Consider 9 crystals that contain phosphorus. Using revPBE in VASP, we calculate the formation energy candidate by candidate until one reaches −0.75 eV/atom within 0.03 eV/atom.

Earlier calculations give the volume per atom of each candidate, as listed in the table below.

```
candidate     structure  volume per atom (Å³)
Sr4Sn2BiSbP4       I4mm                 30.38
NiP3               Im-3                 15.24
HfRuP             P-62m                 15.21
Hf2Si2PCl          P4mm                 17.42
SnPbBiP             R3m                 36.28
ZrRuP             P-62m                 15.51
Hf2Si2PBr          P4mm                 18.84
TiRuP             P-62m                 13.98
Hf2Si2PI           P4mm                 20.89
```

For crystals that contain phosphorus, earlier results indicate that volume per atom and formation energy mostly rise together: those with a larger volume per atom tend to have a higher formation energy. We let this steer the search.

The search opens with HfRuP, whose formation energy is −1.04 eV/atom. We are below the target and therefore move to a larger volume per atom. For Hf2Si2PI, at 20.89 Å³, we find −0.55 eV/atom. The straight line through the two latest results meets the target at a volume per atom of about 18.57 Å³. Among the remaining crystals Hf2Si2PBr, with 18.84 Å³, is closest, and its result is −0.65 eV/atom. A linear estimate from the last two points places the target at a volume per atom of roughly 16.79 Å³. We therefore take Hf2Si2PCl (17.42 Å³), the nearest of those left, and obtain −0.74 eV/atom. This crystal is therefore the one we were looking for.